## Finding the pressure that sets the band gap of Ga7Te10 (R32)

For Ga7Te10 (R32), the pressure is changed until the band gap is 0.73 eV, within 0.01 eV. All runs are done with LDA in CP2K. Relaxation of the structures was done earlier, with r2SCAN. Only the values 0, 2, 4, 6 and 8 GPa can be sampled in the calculations.

A first run at 0 GPa yields 0.75 eV. Run one used the outermost setting, and the value came out too high. The remaining settings are all on one side. The search moved to 2 GPa. This run gave 0.73 eV. This value is close enough to the target. The search is complete after two runs.